# Screening of crystals of three elements for a target minimum optical phonon frequency

We sought, among 13 crystals of three elements, a crystal with a minimum optical phonon frequency of 116.08 cm⁻¹, within 3.00 cm⁻¹. The minimum optical phonon frequency was calculated for one candidate at a time with r2SCAN in the unnamed plane-wave code. For reference, the values of volume per atom obtained in earlier calculations are summarised below for all candidates.

```
candidate,volume per atom (Å³)
TaTeS (F-43m),24.8
B2PN (P-4m2),8.7
AlBiO3 (R3c),11.1
In4CuAg (I422),20.9
AlAgTe2 (P3m1),27.0
Cs2Sn2O3 (R-3m),26.2
HgCdSe2 (Pmn2_1),29.2
Al2In3N5 (I-4m2),13.3
InCuAg2 (I-4m2),16.9
GaAlSb2 (Pmn2_1),29.2
Al2CuRh (P3m1),14.0
GaIn3Te4 (Cmmm),29.1
VMo3N4 (P-6m2),9.7
```

Among crystals of three elements, a larger volume per atom has in earlier results mostly gone with a lower minimum optical phonon frequency. The selection of candidates was guided accordingly.

The calculation for GaIn3Te4, the first candidate, gives 37.94 cm⁻¹. As the result falls short of the target, we turned to TaTeS, whose volume per atom is smaller (24.8 Å³). The calculated value is 70.09 cm⁻¹. A linear estimate from the two most recent results places the target near a volume per atom of 18.6 Å³. The nearest remaining candidate is InCuAg2, with 16.9 Å³, which yields 94.16 cm⁻¹. From the last two results, a linear estimate gives a volume per atom of approximately 9.7 Å³. Among the candidates not yet calculated, VMo3N4 (9.7 Å³) is nearest, and its value is 115.86 cm⁻¹. This crystal is therefore the one sought, and the search ends here.